Volume per atom of Ti2W (I4/mmm) as a function of biaxial strain in the (001) plane

The runs below seek the biaxial strain in the (001) plane at which Ti2W (I4/mmm) has a volume per atom of 16.074 Å³, within 0.008 Å³. All of them were carried out with PET-OMAD-S in UPET. Calculations in this data set can be run only at -1.5, -0.75, 0, +0.75 and +1.5 %, and no intermediate settings are available.

The search begins at 0 %, where the result is 16.045 Å³. The result up to here was too low. Given that stretching a crystal usually gives it more volume, the appropriate next setting was +1.5 %, and it gave 16.105 Å³. According to a linear estimate based on the last two runs, the target is reached at about +0.73 %. The nearest available setting is +0.75 %, where the result is 16.079 Å³. That result lies close enough to the target of 16.074 Å³, and no further runs were needed.